### The density of crystals of space group R3m and the choice of a crystal

Calculations with PET-OMat-S in UPET are used to find which of 13 crystals of space group R3m has a density of 5.6 g/cm³, within 0.2 g/cm³. They are made for one candidate at a time. For every candidate the mean atomic mass is already known, and the table below lists it.

```json
[
  {"candidate": "Ta3AlRu8", "mean atomic mass (u)": 114.9},
  {"candidate": "Ga4InAs5", "mean atomic mass (u)": 76.8},
  {"candidate": "SnPbTeSe", "mean atomic mass (u)": 133.1},
  {"candidate": "MnZnSeS", "mean atomic mass (u)": 57.8},
  {"candidate": "TiBiO3", "mean atomic mass (u)": 61.0},
  {"candidate": "InAlN2", "mean atomic mass (u)": 42.5},
  {"candidate": "ZnTe", "mean atomic mass (u)": 96.5},
  {"candidate": "Mg4Cu4Se3S5", "mean atomic mass (u)": 46.8},
  {"candidate": "Al2NiCu4Ag", "mean atomic mass (u)": 59.3},
  {"candidate": "Zn2Si2C3", "mean atomic mass (u)": 31.9},
  {"candidate": "LuFeNiO4", "mean atomic mass (u)": 50.5},
  {"candidate": "NiAgPCl", "mean atomic mass (u)": 58.2},
  {"candidate": "Al5AsP4", "mean atomic mass (u)": 33.4}
]
```

For crystals of space group R3m, previous results indicate that the mean atomic mass and the density tend to rise together, those with a higher mean atomic mass mostly having a higher density. We use this to pick candidates.

Starting with Zn2Si2C3, we find a density of 4.7 g/cm³. Since the value is too low, the next candidate is InAlN2, with a higher mean atomic mass of 42.5 u. Its result is 5.3 g/cm³. Joining the last two results by a straight line, we expect the target at a mean atomic mass of about 47.8 u. Among those left, Mg4Cu4Se3S5 (46.8 u) is nearest and gives 3.6 g/cm³. Contrary to the rule of thumb, Mg4Cu4Se3S5 lies further from the target. Evidently the mean atomic mass is not the whole story, and we continue. To bring the value up, we move to a higher mean atomic mass and take Ga4InAs5, at 76.8 u. The calculation gives 5.1 g/cm³. A straight line through the last two results puts the target at a mean atomic mass of about 86.8 u. Of the remaining candidates, ZnTe comes nearest, at 96.5 u, and it gives 5.4 g/cm³. This crystal is therefore the one we were looking for.